### Screening crystals of space group P3m1 that contain nitrogen for a chosen volume per atom

Among 12 crystals of space group P3m1 that contain nitrogen, we seek one whose volume per atom is 9.329 Å³, to within 0.300 Å³. Each candidate is calculated in turn with PBE+D3(BJ), using VASP 6.6.1.

The table below gives the mean atomic mass of every candidate, which is known beforehand.

```
candidate,mean atomic mass (u)
ZrPbN2,81.61
TiPbN2,70.77
CdSiN2,42.13
NbBrN,62.27
AlB3As2N6,24.44
Al2B4PN5,16.52
Al2As3P4N3,37.05
HfPbN2,103.43
Al5InAs3N3,43.04
SiPbN2,65.82
SnNCl,56.06
GaInAsN,68.37
```

Earlier results for crystals of space group P3m1 that contain nitrogen show that those with a higher mean atomic mass mostly have a larger volume per atom as well. This guides the choice of the next candidate.

We begin with HfPbN2, for which the calculation gives 19.303 Å³. Too high a value calls for a lower mean atomic mass. The next candidate is SnNCl, at 56.06 u, and it yields 18.530 Å³. Since the value is too high, the next candidate should have a lower mean atomic mass. We choose Al2B4PN5 (16.52 u), which gives 9.314 Å³. The value is within the tolerance of the target, and this crystal is the one sought.